## Locating a prescribed volume per atom within crystals that contain molybdenum

We seek, among 8 crystals that contain molybdenum, a crystal whose volume per atom is 17.044 Å³, to within 0.300 Å³. Candidates are calculated one after another with PET-OMAD-S in UPET.

The candidates and their known mean atomic masses appear in the table.

```
candidate          mean atomic mass (u)
BaMo3Se3 (P6_3/m)                  94.6
W4Mo (Fmmm)                       166.3
ZrTa2MoC2 (P3m1)                   95.5
Ni4Mo (I4/m)                       66.1
MgMoN2 (P6_3/mmc)                  37.1
PtWMo2 (P4/mmm)                   142.7
IrMo (Pmma)                       144.1
V2MoB6 (R-3m)                      29.2
```

In earlier results for crystals that contain molybdenum, the mean atomic mass and the volume per atom mostly rise together, so a higher mean atomic mass points to a larger volume per atom. This rule informs the choice.

1. The first candidate is BaMo3Se3. Its volume per atom comes out as 21.864 Å³.
2. Since the value is too high, the next candidate should have a lower mean atomic mass. For MgMoN2 (37.1 u), the result is 9.566 Å³.
3. A straight line through the last two results puts the target at a mean atomic mass of about 72.1 u. Among the remaining candidates, Ni4Mo comes nearest with 66.1 u, and it gives 11.245 Å³.

After three runs, the search has not found the wanted crystal. The results and the guiding rule place its mean atomic mass between 66.1 u and 94.6 u, with 17.044 Å³ as the aim. No untried candidate falls in this interval. The nearest value came from BaMo3Se3, with 21.864 Å³.